Which strain along [0001] under uniaxial stress gives GaAl3N4 (P3m1) a band gap of 4.052 eV, within 0.020 eV, is determined here by calculations with LAK in VASP. Runs could be performed at -1.6, -0.8, 0, +0.8 and +1.6 % and at no other settings.

At 0 %, the first run yields 4.237 eV. Too high as it stands, the result leaves the direction open, so the next run is placed at +1.6 %. It gives 4.041 eV. Since this is within the tolerance of the target value, the search was complete after two runs.